Finding the biaxial strain in the (0001) plane that sets the minimum direct gap of SiPbC2 (R3m)

The target is a minimum direct gap of 0.67 eV for SiPbC2 (R3m), with a tolerance of 0.01 eV. The biaxial strain in the (0001) plane is varied, and each setting is calculated with PBE in GPAW 26.7.0. Only the values -3, -2, -1 and 0 % can be sampled in the calculations.

The first run, at -3 %, gives 0.44 eV.

Run one used the outermost setting, and the value came out too low. The remaining settings are all on one side. The search moved to -2 %. This run gave 0.56 eV.

The last two runs, joined by a straight line, point to about -1.1 %. At -1 %, the nearest available setting, the result is 0.64 eV.

The direction was right, but the step was too small. A run further on, at 0 %, gives 0.69 eV.

None of the available settings fits. The target of 0.67 eV lies between the results of the neighbouring settings -1 % and 0 %. Neither is close enough. The best is 0 %, which gives 0.69 eV. By a straight line, the target would be reached at about -0.4 %.